Question: which of 14 crystals that contain potassium has a band gap of 4.18 eV, within 0.20 eV? The band gap is calculated with WC in SIESTA 5.4.2, one candidate at a time. The table lists the formation energy of each candidate. The values come from earlier calculations.

| candidate | formation energy (eV/atom) |
|---|---|
| KZn4AsO3 (P-6m2) | -0.9869 |
| KNaGeAs2 (Ima2) | -0.3502 |
| K4CdAs2 (R-3m) | -0.4723 |
| KNbO3 (cubic perovskite) | -2.7749 |
| K2BrCl (R-3m) | -2.0826 |
| K2TaNbO6 (P4/mmm) | -2.7877 |
| KBaI3 (Pnma) | -1.9761 |
| KScO2 (R-3m) | -2.9909 |
| KNa2Cl3 (Immm) | -2.0151 |
| KTiS2 (P-3m1) | -1.5729 |
| K2MgZnF6 (Fm-3m) | -3.0697 |
| K2Na2AsCl (Pmn2_1) | -0.9483 |
| K3SbBr6 (Fm-3m) | -1.5363 |
| KNa3O2 (Pn-3m) | -1.2065 |

The choice rests on earlier results for crystals that contain potassium. In these, the band gap mostly falls as the formation energy rises. Start with KNa3O2. Result: 1.54 eV. The value falls short. The choice moves to a lower formation energy: K2BrCl, at -2.0826 eV/atom. It gives 4.71 eV. From the last two results, a straight line gives a formation energy of about -1.9361 eV/atom. The candidate KBaI3, at -1.9761 eV/atom, is nearest. It gives 4.06 eV. This crystal matches the target 4.18 eV. The search stops after three runs.